Using MACE-MPA-0 in MACE, we search for the biaxial strain in the (001) plane at which the volume per atom of RbKAu2 (Heusler) comes to 33.79 Å³, allowing a deviation of 0.06 Å³. The setting must come from the list -2.4, -1.6, -0.8 and 0 %, as these are the only values at which a run is possible.

At 0 %, the starting point, the calculation yields 34.56 Å³.

The value so far is too high. Since stretching a crystal usually gives it more volume, the next run moves to -1.6 %, which gives 33.81 Å³.

This meets the target 33.79 Å³ within the tolerance and ends the search after two runs.